## Finding a crystal with a given density among crystals that contain phosphorus

Calculations with PBE in the unnamed code were used to find, among 14 crystals that contain phosphorus, one whose density is 4.45 g/cm³, within 0.20 g/cm³. One candidate was calculated at a time. The mean atomic mass is already known for every candidate and is listed below:

```json
[
  {"candidate": "Ga3AsP2 (P-4m2)", "mean atomic mass (u)": 57.7},
  {"candidate": "In2P (P3_121)", "mean atomic mass (u)": 86.9},
  {"candidate": "Sc3B2P (P4/mmm)", "mean atomic mass (u)": 31.2},
  {"candidate": "HfNiP2 (P6/mmm)", "mean atomic mass (u)": 74.8},
  {"candidate": "Si3P (Cu3Au type)", "mean atomic mass (u)": 28.8},
  {"candidate": "Si3P4 (I-43d)", "mean atomic mass (u)": 29.7},
  {"candidate": "Sc2GaP3 (P4/mmm)", "mean atomic mass (u)": 42.1},
  {"candidate": "AlB3P4 (I-42m)", "mean atomic mass (u)": 22.9},
  {"candidate": "Ge2P3 (Cmc2_1)", "mean atomic mass (u)": 47.6},
  {"candidate": "CrAu3P (Pm-3m)", "mean atomic mass (u)": 134.8},
  {"candidate": "Ga2InP3 (P3m1)", "mean atomic mass (u)": 57.9},
  {"candidate": "Be2P (P-6m2)", "mean atomic mass (u)": 16.3},
  {"candidate": "Al5GaP6 (P31m)", "mean atomic mass (u)": 32.5},
  {"candidate": "Ga3InP4 (I4/mmm)", "mean atomic mass (u)": 56.0}
]
```

In the search, use was made of earlier results for crystals that contain phosphorus, which show that a higher density is mostly found together with a higher mean atomic mass.

1. For Ge2P3, the first candidate, the density came out as 3.78 g/cm³.
2. To bring the result up, Ga3AsP2 was taken next, as its mean atomic mass of 57.7 u is higher. It gave 4.40 g/cm³.

The tolerance is met, so this is the crystal that was being looked for.